Using SIESTA and LDA, the shear modulus of 11 crystals of space group P3m1 is calculated candidate by candidate until one reaches 13 GPa within 3 GPa. Here are the candidates together with their volume per atom, taken from earlier calculations.

| candidate | volume per atom (Å³) |
|---|---|
| NaLi5As2 | 16.62 |
| NaLi5Bi2 | 21.38 |
| ZnGeSe | 19.08 |
| SnTeSe | 26.85 |
| NaLi5P2 | 15.43 |
| ScInN2 | 14.51 |
| B2PN | 8.58 |
| NaLi5Sb2 | 20.02 |
| MgSiN2 | 10.69 |
| ZnCdO2 | 13.38 |
| Mg2HgAsP | 20.16 |

Among crystals of space group P3m1, earlier results show that the shear modulus is mostly lower where the volume per atom is larger. This rule guides the search. A first calculation on NaLi5As2 returns 29 GPa. Too high, then. Next is ZnGeSe, whose volume per atom of 19.08 Å³ is larger, and it yields 36 GPa. For ZnGeSe, the outcome runs against the tendency, so volume per atom does not account for everything. The search goes on. To bring the value down, Mg2HgAsP is calculated (volume per atom 20.16 Å³, larger): 26 GPa. To bring the result down, the search picks a crystal with a larger volume per atom: NaLi5Bi2 (21.38 Å³). It gives 21 GPa. To bring the value down, SnTeSe is calculated (volume per atom 26.85 Å³, larger): 13 GPa. The search ends with SnTeSe at 13 GPa, after five runs.